Search over thickness of a hydrogen-capped film with (110) faces for a chosen ionisation energy of SiGe (zinc blende)

Calculations with LDA in VASP 6.6.1 are used to find the thickness of a hydrogen-capped film with (110) faces at which SiGe (zinc blende) has an ionisation energy of 4.554 eV, within 0.010 eV. The crystal structures were relaxed beforehand with a different method, PBEsol. Runs are available only at the following settings: 5.9, 9.8, 13.7 and 17.6 Å.

A first calculation at 17.6 Å gives 4.526 eV.

With the first run at an end of the range and its value too low, only one direction is left to explore. The workflow continues with 13.7 Å: 4.554 eV. The target of 4.554 eV is met within the tolerance after two runs.